The goal is a mean nearest-neighbour distance of 1.9866 Å, within 0.0030 Å, for NbCuO3 (R-3c), and the setting we vary is the biaxial strain in the (0001) plane. All runs use SevenNet-l3i5+D3(BJ) in SevenNet. Runs are only possible at the following settings: -2, -1, 0, +1 and +2 %.

At -1 %, the first calculation yields 1.9592 Å.

Our current value is too low. Physics points the way here: stretching a crystal usually moves its atoms apart. Following that, we moved to +1 % and obtained 1.9872 Å. That is close enough to the target of 1.9866 Å, and no further runs are needed.